# Searching crystals that contain germanium for a target longitudinal speed of sound

There are 13 crystals that contain germanium to choose from. We want one with a longitudinal speed of sound of 6.42 km/s, give or take 0.10 km/s. Each candidate is calculated in turn with r2SCAN in VASP.

The mean nearest-neighbour distance of every candidate is already known from earlier calculations. Here they are.

```
candidate	structure	mean nearest-neighbour distance (Å)
Ta2NbGe3	P-3m1	2.614
SiGe	zinc blende	2.405
SiGe	Pmma	2.387
LaGe3	Cu3Au type	3.139
Cd2Ge2AsP3	C2	2.405
Sc3AlGe	Pm-3m	2.711
MgHgGe2As4	I-4	2.490
KGeSb	P6_3mc	2.971
NbCoGe	half-Heusler	2.454
ZrPtGe	half-Heusler	2.672
Ba3GeO	Pm-3m	2.907
GeO2	P3_221	1.746
Ge7Sn	P-43m	2.498
```

For crystals that contain germanium, earlier results point one way. When the mean nearest-neighbour distance is larger, the longitudinal speed of sound is mostly lower. That helps decide which candidate to try.

First up is Sc3AlGe, with a longitudinal speed of sound of 6.28 km/s.

Too low. ZrPtGe has a smaller mean nearest-neighbour distance, namely 2.672 Å, so it comes next. It gives 4.93 km/s.

The rule of thumb fails for ZrPtGe. Its result lies further off. Clearly the mean nearest-neighbour distance is not the only factor, so the search goes on. To bring the value up, we need a smaller mean nearest-neighbour distance. SiGe (Pmma) has 2.387 Å and gives 6.60 km/s.

The result is above the target. We turn to a crystal with a larger mean nearest-neighbour distance: NbCoGe, at 2.454 Å. Its result is 6.46 km/s.

This crystal is the one that was sought, and the search stops.